## Screening of crystals that contain magnesium for a target band gap

Which of 10 crystals that contain magnesium has a band gap of 1.630 eV, within 0.100 eV? The band gap is calculated with r2SCAN in VASP, one candidate at a time. Structural relaxation preceded these calculations and used PBE. The table lists the known mean atomic mass of every candidate.

| candidate | structure | mean atomic mass (u) |
|---|---|---|
| MgAu4Sn | F-43m | 155.15 |
| MgTl2C2 | P-3m1 | 91.42 |
| MgGeO3 | C2/m | 28.99 |
| MgZnSn2O6 | Pmc2_1 | 42.31 |
| MgMo2P2O10 | P1 | 29.21 |
| MgTiO3 | R-3 | 24.03 |
| MgSnBi2O6 | Cm | 65.70 |
| Mg14SiSb | Amm2 | 30.63 |
| SrMg2Sb2 | P-3m1 | 75.95 |
| MgZn | P6_3/mmc | 44.84 |

Earlier results for crystals that contain magnesium show that those with a higher mean atomic mass mostly have a smaller band gap. This guides the choice among the candidates.

1. The search starts with MgZn, which gives 0.000 eV.
2. Since the value lies below the target, MgTiO3 is chosen next for its lower mean atomic mass of 24.03 u. It yields 3.985 eV.
3. Drawing a straight line through the last two results gives a mean atomic mass of about 36.33 u. Mg14SiSb, with 30.63 u, lies nearest and yields 0.000 eV.
4. Too low, so the search moves to a lower mean atomic mass. The choice is MgGeO3, with 28.99 u, which gives 2.925 eV.
5. The value is too high. With a higher mean atomic mass of 29.21 u, MgMo2P2O10 is next and gives 0.579 eV.

No untried candidate has a mean atomic mass between 28.99 u and 29.21 u, the range in which the results and the search rule place the wanted crystal. The search therefore stops without a find. Of the crystals computed, MgMo2P2O10 came closest, at 0.579 eV.